We are looking for a crystal among 10 films with (10-10) faces that contain selenium with a minimum direct gap of 2.370 eV, give or take 0.030 eV. Each candidate is calculated in turn with r2SCAN in VASP.

Earlier calculations give the mean nearest-neighbour distance for each candidate:

```
candidate        crystal structure    film  mean nearest-neighbour distance (Å)
Pb6Te5Se(10-10)              P-3m1   7.8 Å                                3.009
CdPbSeS(10-10)              P6_3mc   3.6 Å                                2.610
ZnPbSeS(10-10)              P6_3mc   3.4 Å                                2.445
Cd2SeS(10-10)               P6_3mc   7.3 Å                                2.506
Cd3TeSe2(10-10)             P6_3mc  11.4 Å                                2.654
HgSe(10-10)                 P3_121   9.8 Å                                2.513
Mg3Se2S(10-10)               P-3m1  13.1 Å                                2.534
CdPbSe2(10-10)              P6_3mc   7.3 Å                                2.700
CdSe(10-10)               wurtzite   7.5 Å                                2.586
ZnSe(10-10)               wurtzite   7.0 Å                                2.376
```

For films with (10-10) faces that contain selenium, earlier results suggest that the mean nearest-neighbour distance and the minimum direct gap tend to move in opposite directions: a larger mean nearest-neighbour distance mostly means a smaller minimum direct gap. That guides which candidate to try.

1. First up is ZnPbSeS(10-10), with a minimum direct gap of 2.034 eV.
2. Since that falls short, we go for a smaller mean nearest-neighbour distance. ZnSe(10-10), with a mean nearest-neighbour distance of 2.376 Å, gives 2.374 eV.

The result falls inside the tolerance, so this crystal is the one we were after.